The target is a band gap of 0.5 eV, with a tolerance of 0.1 eV. We compute candidates from 11 crystals that contain chlorine one after the other, using LDA in the unnamed plane-wave code.

Before the search starts, we list the formation energy of each candidate from earlier calculations.

```
candidate             formation energy (eV/atom)
BaBiClO2 (Cmcm)                           -2.286
Rb2TeBr3Cl3 (Fmm2)                        -1.411
Hg4ICl7 (Pm)                              -0.681
Cs2TiI2BrCl3 (Cm)                         -1.838
Cs2TiIBrCl4 (I4mm)                        -1.947
Ca2Cu3Cl2O4 (I4/mmm)                      -1.715
CsPbBr2Cl (P4/mmm)                        -1.551
TaAsCl (R3m)                              -0.636
Sr4ICl7 (Pm)                              -2.662
Cs2TiBrCl5 (I4mm)                         -2.053
Rb2TeBrCl5 (I4mm)                         -1.461
```

Among crystals that contain chlorine, a higher formation energy has mostly gone together with a smaller band gap in earlier results, and the search makes use of this.

Candidate one is Rb2TeBrCl5, which yields 2.0 eV. This is too high, so we take a crystal with a higher formation energy next: Hg4ICl7, whose formation energy is -0.681 eV/atom. It gives 0.6 eV. The value meets the target of 0.5 eV within the tolerance, so this crystal is the one we want.